# Finding the biaxial strain in the (001) plane that gives HgPSe3 (C2/m) the density we want

This example shows how to search for the biaxial strain in the (001) plane that brings the density of HgPSe3 (C2/m) to 6.24 g/cm³, within 0.01 g/cm³. Each run is a PET-MAD-S 1.6+D3(BJ) calculation in UPET. Each calculation has to use one of the settings listed here: -1, 0, +1 and +2 %.

At 0 %, the first run comes out at 6.15 g/cm³. With the value currently too low, we can use the fact that stretching a crystal usually lowers its density. This points us to -1 %, which gives 6.24 g/cm³. This lies within the tolerance, so the search is finished after two runs.